**Crystals that contain rubidium: search for a crystal with the required electronic permittivity**

Which of 8 crystals that contain rubidium has an electronic permittivity of 2.47, within 0.05? Candidates were calculated one at a time using PBE in VASP 6.6.1.

From earlier calculations, the band gap was available for every candidate:

| candidate | band gap (eV) |
|---|---|
| CsRbGa2S4 (C2) | 2.92 |
| CsRbCd2F6 (Fm-3m) | 3.19 |
| Rb2Se (antifluorite) | 1.79 |
| RbKSr2Cl6 (Cmmm) | 4.81 |
| CsRbHfCl6 (F-43m) | 4.21 |
| CsRbK2I2Br2 (I-4m2) | 3.82 |
| Rb2TeI6 (Fm-3m) | 1.32 |
| RbKMg2F6 (Fm-3m) | 6.92 |

For crystals that contain rubidium, earlier results indicated that the electronic permittivity was mostly lower where the band gap was larger. The search made use of this.

A first calculation for Rb2Se returned 3.33. The value was above the target. CsRbCd2F6 followed, with a larger band gap of 3.19 eV, and yielded 2.49. This crystal satisfied the criterion, and the search was closed.